# Searching crystals of space group Cm for a target effective hole mass

The search is for a crystal among 10 crystals of space group Cm whose effective hole mass is 0.813 mₑ, within 0.030 mₑ. Candidates are calculated one at a time with PBE+D3(BJ) in GPAW.

For each candidate the minimum direct gap is already known from earlier work of this kind and appears in the table that follows.

```
candidate   minimum direct gap (eV)
Ga2In2Se3S                      0.6
AlIn2As2P                       0.7
Mo4SeS7                         1.4
W3MoTe4Se4                      0.8
Ga3InSe4                        0.6
Bi2IBr                          0.4
W4Se7S                          1.2
Bi2I3Br3                        2.3
Ga8Se7S                         0.9
ScSbTe2Se                       0.5
```

Earlier results for crystals of space group Cm show that those with a larger minimum direct gap mostly have a larger effective hole mass. This relation guides the choice among the candidates. The calculation for the first candidate, Mo4SeS7, yields 0.748 mₑ. Since the value is too low, Bi2I3Br3 is chosen next for its larger minimum direct gap of 2.3 eV. It yields 0.835 mₑ. With 0.835 mₑ, Bi2I3Br3 meets the target of 0.813 mₑ. The search took two runs.